# Finding the biaxial strain in the (0001) plane that gives ZnCO3 (R-3c) a chosen density

At which biaxial strain in the (0001) plane does the density of ZnCO3 (R-3c) reach 4.18 g/cm³, within 0.01 g/cm³? Calculations with MACE-MPA-0 in MACE answer this. Calculations are available only at the following settings: 0, +0.75, +1.5 and +2.25 %.

Our starting point is 0 %, which gives 4.22 g/cm³.

The value so far is too high. Since stretching a crystal usually lowers its density, the next setting should lie on the side this indicates, so we try +0.75 %. It gives 4.18 g/cm³.

The search therefore ends after two runs, since the result is within the tolerance.